The task is to find, among 10 crystals of space group Immm that contain oxygen, one whose density of states near the Fermi level is 0.10 states/eV per atom to within 0.01 states/eV per atom. Each candidate is calculated in turn with r2SCAN in VASP. Earlier calculations provide the volume per atom for all candidates, listed here.

| candidate | volume per atom (Å³) |
|---|---|
| Ba2CuO3 | 17.0 |
| PdPb2O3 | 15.7 |
| TaAl2N3O | 12.0 |
| Sr3Ni2O5 | 13.6 |
| Y2TaAs3O | 21.3 |
| Sr2PbO3 | 17.5 |
| Sr3Mn2O5 | 14.3 |
| Ca2CuO3 | 12.5 |
| Sr3Cu2O5 | 14.0 |
| Sr2CuO3 | 14.5 |

Among crystals of space group Immm that contain oxygen, a larger volume per atom has mostly gone with a lower density of states near the Fermi level in earlier results. This tells us where to look first. The first candidate is Sr2PbO3, and its density of states near the Fermi level comes out as 0.13 states/eV per atom. The result is above the target, so the next candidate should have a larger volume per atom. We take Y2TaAs3O, whose volume per atom is 21.3 Å³, and get 0.10 states/eV per atom. This crystal is the one we were looking for, since its result lies within the tolerance of the target.